Biaxial strain in the (10-10) plane required for a specified density in BaCuSb (P6_3/mmc)

At which biaxial strain in the (10-10) plane does the density of BaCuSb (P6_3/mmc) come to 6.256 g/cm³, within 0.009 g/cm³? Calculations with PBEsol in VASP answer this. The set of permitted settings is 0, +0.5, +1 and +1.5 %. Runs outside this set are not possible.

Run 1 at +1 %: 6.285 g/cm³. The current value is too high. Since stretching a crystal usually lowers its density, the next run uses +1.5 %. It gives 6.240 g/cm³. The results for the adjacent settings +1 % and +1.5 % enclose 6.256 g/cm³, yet each lies outside the tolerance. The closest result belongs to +1.5 % and amounts to 6.240 g/cm³. Joining the two results by a straight line gives an estimate of about +1.32 % for the target.